The task is to find the strain along [111] under uniaxial stress at which Mg2Si (antifluorite) has a minimum direct gap of 2.329 eV, within 0.010 eV. I use r2SCAN in VASP for the calculations. Runs are available at 0, +0.8, +1.6 and +2.4 % and at no other setting.

The first calculation is at +0.8 %. It gives 2.449 eV.

This is too high, and one run does not tell me which way to go. So I make a second run at +1.6 %, which gives 2.333 eV.

That is within the tolerance, which ends the search.